Which of these 8 crystals that contain tellurium reaches a density of 8.145 g/cm³, within 0.060 g/cm³? We find out by running revPBE+D4 in VASP 6.6.1 on one candidate after another. The table below gives the mean atomic mass of each candidate, which is known beforehand.

| candidate | mean atomic mass (u) |
|---|---|
| BiTe (R-3m) | 168.29 |
| SnTe (rock salt) | 123.16 |
| SnTe (CsCl type) | 123.16 |
| MoTe2 (P6_3/mmc) | 117.05 |
| TiTe2 (CdI2 type) | 101.02 |
| HgTe (zinc blende) | 164.09 |
| Ge2Sb2Te5 (P-3m1) | 114.09 |
| PbTe (rock salt) | 167.40 |

We can use a trend from earlier results. For crystals that contain tellurium, the density is mostly higher where the mean atomic mass is higher.

The first candidate is SnTe (rock salt), and its density comes out as 6.577 g/cm³. That is too low, so next we take a crystal with a higher mean atomic mass: BiTe, whose mean atomic mass is 168.29 u. It gives 8.841 g/cm³. The value is too high. Going to a lower mean atomic mass, the next candidate is HgTe at 164.09 u, giving 7.781 g/cm³. A linear estimate from the last two results points to a mean atomic mass of roughly 165.53 u. The closest remaining candidate is PbTe, at 167.40 u, which gives 8.205 g/cm³. This crystal meets the target, and we stop after four runs.